A crystal with a target density of states near the Fermi level among crystals of space group P-31m that contain oxygen

Which of 9 crystals of space group P-31m that contain oxygen has a density of states near the Fermi level of 1.47 states/eV per atom, within 0.03 states/eV per atom? I calculated the density of states near the Fermi level for one candidate at a time, using PBEsol in the unnamed code.

Previous calculations provide the volume per atom for all candidates, as follows:

| candidate | volume per atom (Å³) |
|---|---|
| CaIr2O6 | 12.674 |
| Ti6NO2 | 11.847 |
| BaRu2O6 | 14.525 |
| Mn2ZnO6 | 9.492 |
| Ti6O | 14.812 |
| CaRh2O6 | 12.356 |
| CaCo2O6 | 11.110 |
| Y6O | 26.401 |
| Sc6O | 20.136 |

Earlier results for crystals of space group P-31m that contain oxygen show that those with a larger volume per atom mostly have a higher density of states near the Fermi level. I used this to choose the candidates.

1. The search begins with CaRh2O6, whose density of states near the Fermi level is 0.82 states/eV per atom.
2. Too low. I moved to a larger volume per atom with Sc6O (20.136 Å³), which gives 1.47 states/eV per atom.

This is the crystal I was looking for, so the search ends here.